For SiC (zinc blende), the thickness of a hydrogen-capped film with (110) faces is varied until the electron affinity is within 0.010 eV of 2.383 eV. All runs use PBE0@PBE in GPAW 26.7.0. Crystal structures were relaxed with r2SCAN before these calculations. Calculations are available only at 4.6, 6.2, 7.7 and 9.2 Å.

Run 1: 4.6 Å, result 1.829 eV. The search started at an end of the setting range. That run gave a value below the target, so the remaining candidates all lie on one side of it. 6.2 Å is next and gives 2.031 eV.

The last step moved in the right direction but not far enough. The next run, at 9.2 Å, gives 2.422 eV. The results at 6.2 Å and 9.2 Å enclose the target. A run at 7.7 Å, between the two, gives 2.387 eV. That lies within the tolerance, so no further runs are made.